Calculations with PBE in GPAW show at which biaxial strain in the (100) plane the volume per atom of Cd2SeS (Cm) comes to 27.697 Å³, within 0.020 Å³. The available settings are -1, -0.5, 0, +0.5 and +1 %. No others can be used.

We start at -1 %. The result is 27.445 Å³.

The current result is too low. Because stretching a crystal usually gives it more volume, the search turned to -0.5 %, which gave 27.566 Å³.

By a linear estimate from the last two runs, the target lies near +0.04 %. The closest setting is 0 %. Its result is 27.686 Å³.

This is close enough to the target of 27.697 Å³. The search stops here.